The aim is to find, among 10 crystals of two elements, one with a maximum zone-centre phonon frequency without LO shift of 192.5 cm⁻¹ to within 10.0 cm⁻¹. Each candidate is calculated in turn with rVV10 in VASP. We start from the mean atomic mass of each candidate, already available and shown below.

```
candidate    structure  mean atomic mass (u)
TiSn         NiAs type                 83.29
HfSe2         P6_3/mmc                112.14
HgS        zinc blende                116.33
Al2Se5            C2/m                 64.12
MoSe2              R3m                 84.63
PdSn         NiAs type                112.56
AlGa            P4/mmm                 48.35
In2Te3            R-3m                122.49
MoSe3           P2_1/m                 83.22
WS2                R3m                 82.65
```

Candidates are chosen using a trend seen in earlier results for crystals of two elements. Those with a higher mean atomic mass mostly show a lower maximum zone-centre phonon frequency without LO shift.

1. The first candidate is MoSe3, and its maximum zone-centre phonon frequency without LO shift comes out as 352.4 cm⁻¹.
2. The result exceeds the target. We move to a higher mean atomic mass and take In2Te3 (122.49 u), which yields 133.0 cm⁻¹.
3. Linear estimate from the last two results: a mean atomic mass of about 111.84 u. The nearest remaining candidate, HfSe2 at 112.14 u, gives 219.8 cm⁻¹.
4. From the last two results, a linear estimate points to a mean atomic mass of roughly 115.40 u. Among those left, HgS is closest with 116.33 u. It returns 155.7 cm⁻¹.
5. The value is short of the target, so we pick PdSn, whose mean atomic mass is lower at 112.56 u. The calculation gives 196.8 cm⁻¹.

The result is close enough to 192.5 cm⁻¹, and this crystal completes the search.